# Finding the biaxial strain in the (001) plane that gives Na3LiNb4O12 (C2) a desired minimum direct gap

Using the unnamed code with r2SCAN, we looked for the biaxial strain in the (001) plane at which Na3LiNb4O12 (C2) attains a minimum direct gap of 4.27 eV, accepting results within 0.01 eV. Runs are available at -1.5, -0.75, 0, +0.75 and +1.5 % and at no other settings.

A first run at -1.5 % returns 4.39 eV. Because the first run was already at a limit of the range and came out too high, the remaining choices all fall on one side. 0 % was next in line and produced 4.33 eV. Following a straight line through the two most recent runs, we expect the target around +1.50 %. At +1.5 %, the nearest available setting, we obtain 4.20 eV. A straight line through the last two runs reaches the target at about +0.69 %. The nearest available setting is +0.75 %, which gives 4.27 eV. That result lies within the tolerance, and no further runs were needed. The search took four runs in total.